**Crystals of space group P4/nmm screened for a given entropy at 298 K**

Sought is a crystal among 10 crystals of space group P4/nmm whose entropy at 298 K is 38 J/(K·mol of atoms) (within 1 J/(K·mol of atoms)). Candidates are calculated one after the other with PET-OMAD-S, using UPET. For reference, volume per atom is listed below for all candidates, taken from calculations made earlier.

| candidate | volume per atom (Å³) |
|---|---|
| HfSnSe | 21.1 |
| ScCuAs2 | 16.4 |
| LaAgPb2 | 26.7 |
| RbLiSe | 25.8 |
| LaAuSb2 | 25.3 |
| TaMoN | 12.1 |
| CsLiSe | 27.9 |
| TaMo | 16.4 |
| ZrSiS | 16.6 |
| YAgSb2 | 23.4 |

Previous calculations on crystals of space group P4/nmm mostly show a higher entropy at 298 K for those with a larger volume per atom. The search was guided accordingly.

The first candidate is ZrSiS, for which 23 J/(K·mol of atoms) is obtained. Since the value is too low, a larger volume per atom is looked for. LaAuSb2 (25.3 Å³) is chosen and gives 49 J/(K·mol of atoms). Fitting a straight line to the last two results gives a volume per atom of about 21.6 Å³. So HfSnSe is next, at 21.1 Å³. Its result is 39 J/(K·mol of atoms). The target of 38 J/(K·mol of atoms) is met within the tolerance, so this crystal is the one that was looked for.